At which pressure does the lattice parameter b of Ge2CO6 (C222) reach 8.45 Å, within 0.01 Å? Calculations with r2SCAN in the unnamed code answer this. The available settings are 0, 2.5, 5 and 7.5 GPa, and no others can be run.

The first run, at 0 GPa, gives 8.48 Å.

The current result is too high, and pressure usually shortens the lattice parameters. The search therefore continues with 2.5 GPa, which gives 8.45 Å. This is within the tolerance. The search is complete.